Aim: find the biaxial strain in the (001) plane at which HfSiO4 (I4_1/amd) has a volume per atom of 11.175 Å³, within 0.020 Å³. The runs use MACE-MPA-0 in MACE. The set-up allows -1, -0.5, 0, +0.5 and +1 % only, so any answer has to come from one of these.

A first calculation at −1 % comes out at 10.849 Å³.

Current result too low. Physically, stretching a crystal usually gives it more volume. That points towards −0.5 %, which returns 10.925 Å³.

A straight line through the last two runs reaches the target at about +1.14 %. The nearest setting available is +1 %, which gives 11.162 Å³.

This meets the target of 11.175 Å³ to within the tolerance, and the search ends.